## Picking, from crystals that contain hafnium, a crystal with a chosen maximum zone-centre phonon frequency without LO shift

Among 11 crystals that contain hafnium, we search for one with a maximum zone-centre phonon frequency without LO shift of 730.0 cm⁻¹ within 30.0 cm⁻¹, calculating each candidate separately with PBEsol in VASP. Before starting, we collect the mean nearest-neighbour distance of each candidate from earlier calculations in a table.

| candidate | mean nearest-neighbour distance (Å) |
|---|---|
| Hf3CN2 (P6_322) | 2.2680 |
| HfRu (CsCl type) | 2.7737 |
| HfTiB4 (P6/mmm) | 1.9940 |
| SrHf2PbO6 (P4/mmm) | 2.2160 |
| Sr2ZrHfO6 (I4/m) | 2.1727 |
| SrHfSb2Se2 (P4mm) | 2.8498 |
| KBaHfNbO6 (F-43m) | 2.1795 |
| Zr2HfC3 (I4/mmm) | 2.3138 |
| Hf3SnO8 (Amm2) | 2.0401 |
| Hf2NiPtSn2 (R3m) | 2.6314 |
| HfMo2 (cubic Laves) | 2.8004 |

Here we rely on earlier results for crystals that contain hafnium, in which a larger mean nearest-neighbour distance mostly goes together with a lower maximum zone-centre phonon frequency without LO shift.

For Sr2ZrHfO6, the first candidate, the result is 813.2 cm⁻¹. Too high, then. Next is Hf3CN2, whose mean nearest-neighbour distance of 2.2680 Å is larger, and it yields 720.5 cm⁻¹. With this crystal the search ends after two runs.